# Finding the thickness of a film with (001) faces that gives LiAlO2 (P4_12_12) the wanted mean nearest-neighbour distance

Task: find the thickness of a film with (001) faces at which the mean nearest-neighbour distance of LiAlO2 (P4_12_12) reaches 1.7540 Å, within 0.0010 Å. We answer this with SevenNet-l3i5+D3(BJ) calculations in SevenNet 0.13.0. Only the settings 4.7, 6.3, 7.9 and 9.4 Å can be used for the runs.

The first run is at 7.9 Å. It gives 1.7693 Å.

The result is above the target. To find the direction, we run at 6.3 Å. This gives 1.7533 Å. This lies within the tolerance. The search took two runs.